Search for a target electron affinity among films that contain tellurium

Among 12 films that contain tellurium, we searched for one with an electron affinity of 3.03 eV to within 0.03 eV. Each candidate was calculated in turn with LDA as implemented in CP2K 2026.2. The calculations used structures that had previously been relaxed with PBEsol. The table below lists the band gap of each candidate, taken from earlier calculations.

| candidate | crystal structure | film | band gap (eV) |
|---|---|---|---|
| Zn2Hg3Te4Se(11-20) | R3m | 8.8 Å | 1.1 |
| Pb2TeSe(110) | Pmc2_1 | 6.4 Å | 0.9 |
| Ge5Te2Se2S(010) | Cm | 8.0 Å | 0.7 |
| Ge3TeSeS(010) | Cm | 7.9 Å | 0.8 |
| InCuTe2(110) | I-42d | 6.5 Å | 0.3 |
| Pb3Te2Se(10-10) | P-3m1 | 15.5 Å | 0.5 |
| Sn2TeSe(11-20) | R-3m | 4.3 Å | 1.0 |
| NaSbTe2(11-20) | R-3m | 8.7 Å | 0.8 |
| Ge5Te4S(010) | Cm | 4.1 Å | 0.6 |
| ZrInAgTe3(010) | P2_1/m | 4.1 Å | 1.0 |
| KAlTe2(101) | I4/mcm | 8.0 Å | 1.9 |
| ZnHg4Te4Se(11-20) | R3m | 6.7 Å | 0.9 |

Among films that contain tellurium, a larger band gap mostly goes with a smaller electron affinity, according to earlier results. We use this to guide the search.

The first candidate was Pb3Te2Se(10-10), with an electron affinity of 4.28 eV.

To lower the result, the next candidate needed a larger band gap. KAlTe2(101), with 1.9 eV, gave 3.03 eV.

It is therefore the crystal that was looked for. The search required two runs.